# Looking through sheets that contain chlorine for a given ionisation energy

We look among 10 sheets that contain chlorine for one with an ionisation energy of 7.19 eV, within 0.06 eV. The ionisation energy is calculated with rVV10 in the unnamed code, one candidate after another. The following table gives the mean nearest-neighbour distance for each candidate. All values come from earlier calculations.

```
candidate          form  mean nearest-neighbour distance (Å)
CrCl3      single layer                                 2.37
MnZnCl4        2 layers                                 2.51
CdNiCl4        2 layers                                 2.48
MgCl2          2 layers                                 2.52
CrClO          2 layers                                 2.11
TiGaCl6        2 layers                                 2.42
CaCl2O4    single layer                                 1.73
MnCl3          2 layers                                 2.29
FeCl3      single layer                                 2.41
CoCl2          3 layers                                 2.46
```

Earlier results for sheets that contain chlorine show that those with a larger mean nearest-neighbour distance mostly have a higher ionisation energy. We use this to guide the choice among the candidates.

The first candidate is CoCl2. Its ionisation energy is 6.59 eV.

We are below the target, so a crystal with a larger mean nearest-neighbour distance comes next. For MgCl2, with 2.52 Å, the value is 8.24 eV.

A straight line through the last two results puts the target at a mean nearest-neighbour distance of about 2.48 Å. Of the candidates left, CdNiCl4 comes nearest, at 2.48 Å, and it gives 7.17 eV.

This value lies within the tolerance of the target, so this crystal is the one we were looking for.